The target is a minimum direct gap of 1.21 eV, with a tolerance of 0.04 eV. There are 8 films with (010) faces that contain selenium to choose from. Each minimum direct gap comes from a PBEsol calculation in VASP 6.6.1. Previously calculated values of the mean nearest-neighbour distance are shown below. Each row is one candidate.

| candidate | crystal structure | film | mean nearest-neighbour distance (Å) |
|---|---|---|---|
| Cd4Te2SeS(010) | Cm | 11.0 Å | 2.60 |
| MgCdSe2(010) | Pmn2_1 | 8.5 Å | 2.56 |
| BaAg2SnSe4(010) | I222 | 11.1 Å | 2.62 |
| Bi2Sb2Te3Se3(010) | C2/m | 4.2 Å | 2.69 |
| ZnCdSeS(010) | Pmc2_1 | 7.0 Å | 2.39 |
| Bi3SbTe5Se(010) | Cm | 4.3 Å | 2.78 |
| MgCd3Se2S2(010) | Cm | 8.4 Å | 2.48 |
| HgPb3Te3Se(010) | Amm2 | 12.1 Å | 2.85 |

Candidates are chosen with one trend in mind. In earlier results for films with (010) faces that contain selenium, those with a larger mean nearest-neighbour distance mostly show a smaller minimum direct gap.

First, ZnCdSeS(010) is calculated. It gives 1.76 eV. The last result is too high. A larger mean nearest-neighbour distance should help, so Cd4Te2SeS(010) (2.60 Å) is calculated. It gives 1.17 eV. The search ends with Cd4Te2SeS(010), at 1.17 eV. It took two runs.